At which share of Ge replaced by Si does Mg2Ge (antifluorite) have a lattice parameter a of 6.3477 Å, within 0.0010 Å? To find out, we run r2SCAN calculations in VASP at several settings. Calculations are available only at 0, 25, 50, 75 and 100 %, so the answer has to be chosen from among these settings.

The first run, at 75 %, gives 6.3342 Å.

Since the result is too low and a single point gives no direction, a second run at 100 % is needed. It yields 6.3276 Å.

Taking the last two runs as points on a straight line puts the target at roughly 24 %. Running at 25 %, as near to that as the settings allow, gives 6.3477 Å.

That is close enough to the target, and the search is complete after three runs.